**Which of the crystals that contain aluminium has the wanted minimum direct gap**

The task is to find, among 12 crystals that contain aluminium, one with a minimum direct gap of 8.5 eV, within 0.2 eV. Candidates are calculated one by one with PBEsol in FLEUR. The geometries used here were relaxed with r2SCAN first. The table lists the mean atomic mass of each candidate, which is already known:

```
candidate      structure  mean atomic mass (u)
LuYAl2O6           P-3m1                  41.4
AlF3           ReO3 type                  21.0
Rb2KAlF6           Fm-3m                  35.1
AlSb         zinc blende                  74.4
Al3CuAs2Se2        P-4m2                  56.5
GaAlN2              P3m1                  31.2
GaAl3N4            P-43m                  25.8
AlGa2As2P           P3m1                  57.9
SrAlSiH             P3m1                  35.9
AlGa2As3            P3m1                  65.2
Ba2TaAlO6          Fm-3m                  57.9
AlGa5As6            P3m1                  68.8
```

The choice is guided by earlier results. For crystals that contain aluminium, a higher mean atomic mass mostly means a smaller minimum direct gap. The first candidate is Ba2TaAlO6. Its minimum direct gap comes out at 3.6 eV. This is too low. The next candidate should have a lower mean atomic mass. GaAl3N4, at 25.8 u, gives 3.3 eV. With GaAl3N4, the value went the wrong way. The mean atomic mass alone does not decide the outcome. We go on. Since the result is too low, the next choice is AlF3, with a lower mean atomic mass of 21.0 u. The calculation gives 8.5 eV. Its result meets the target of 8.5 eV. This crystal is the answer.